## Locating the pressure that yields a desired density for B5As3N2 (Imm2)

This section locates the pressure at which the calculated density of B5As3N2 (Imm2) equals 5.117 g/cm³, within 0.020 g/cm³. All runs use GFN1-xTB in tblite. Runs can be carried out only at 0, 4, 8, 12 and 16 GPa, with no intermediate settings.

The search begins at 0 GPa, with a result of 5.074 g/cm³. The value obtained so far is too low. It is known that pressure raises the density, so the search moves to 4 GPa and obtains 5.169 g/cm³. No available setting meets the tolerance. The target 5.117 g/cm³ falls between the results for 0 GPa and 4 GPa, of which 0 GPa comes closest at 5.074 g/cm³, and a straight line between them reaches the target near 1.8 GPa.